At which biaxial strain in the (010) plane does the density of Ni2SiGe (Pmn2_1) come to 6.90 g/cm³, within 0.01 g/cm³? I answered this with calculations using PBE in VASP 6.6.1. Only -2, -1, 0, +1 and +2 % can be used as settings.

A first run at +2 % results in 6.82 g/cm³. At this point the result was too low. It is known that stretching a crystal usually lowers its density, so the next run used 0 % and gave 6.98 g/cm³.

Drawing a straight line through the two most recent results puts the target at roughly +1.0 %. The nearest setting I can use is +1 %. It gives 6.90 g/cm³. The value is within the tolerance, so the search was complete after three runs.